Target: a volume per atom of 17.608 Å³ for Sr2SiCN4 (C2/m), within 0.007 Å³. Setting: biaxial strain in the (001) plane. Method: PBEsol in SIESTA. Calculations are available only at -2.4, -1.6, -0.8 and 0 %.

Run one uses -2.4 % and gives 17.752 Å³.

The search began at an end of the available settings. That result exceeds the target. The next candidate is -1.6 %, on the only side left. It yields 17.661 Å³.

A linear estimate from the last two runs gives about -1.13 %. We run at -0.8 %, the closest setting, and obtain 17.632 Å³.

A straight line through the last two runs reaches the target at about -0.14 %. The nearest available setting is 0 %. It gives 17.606 Å³.

The target is reached within the tolerance. In total, four runs were made.